This search looks among 15 crystals that contain nitrogen for a band gap of 1.0 eV within 0.1 eV. Each candidate is calculated in turn with HSE03 in the unnamed plane-wave code. Before these calculations, all structures were relaxed with PBEsol.

The mean atomic mass is already known for each candidate and is listed below.

| candidate | mean atomic mass (u) |
|---|---|
| Sc2AlInN4 (R-3m) | 36.0 |
| CrWMoN3 (R32) | 62.3 |
| In3SbAsN (P3m1) | 92.5 |
| Y2ScAlN4 (R3m) | 38.2 |
| B3SbAsN (P3m1) | 40.5 |
| AlN (wurtzite) | 20.5 |
| Sc4GaN5 (I4/m) | 32.0 |
| Sc3InN4 (C2/m) | 38.2 |
| ZrCrCN (P3m1) | 42.3 |
| Y2ScGaN4 (R3m) | 43.6 |
| AlGa5As3N3 (Pm) | 53.5 |
| B3PC6N2 (P1) | 13.6 |
| ZnCr3N (Pm-3m) | 47.1 |
| Sc2InBN4 (R-3m) | 33.9 |
| GaInAsN (R3m) | 68.4 |

Guiding the choice is a rule from earlier results for crystals that contain nitrogen: as mean atomic mass rises, band gap mostly falls.

A first calculation on ZrCrCN yields 0.0 eV. The value lies below the target. A candidate with a lower mean atomic mass is needed. Sc2InBN4, at 33.9 u, gives 2.2 eV. Too high. Next is B3SbAsN, whose mean atomic mass of 40.5 u is higher, with a result of 0.0 eV. Since the result is too low, Sc2AlInN4 is chosen next for its lower mean atomic mass of 36.0 u, and it gives 2.4 eV. Since the result is above the target, Y2ScAlN4 is chosen next for its higher mean atomic mass of 38.2 u. Its result is 1.0 eV. With this result the crystal that was looked for has been found.